Goal for Cr2FeSe4 (C2/m): find the biaxial strain in the (010) plane that gives a strain normal to the plane of 3.06 %, to within 0.30 %. Runs are done in VASP 6.6.1 at the LDA level. Calculations are limited to -3, -1.5, +1.5 and +3 %.

Beginning with -1.5 %, the value comes out at 1.36 %. So far the value is too low. Known from physics: a crystal that is stretched in a plane usually gets thinner across it. Next run uses -3 % and gives 2.99 %. Close enough to 3.06 %. Stopped after two runs.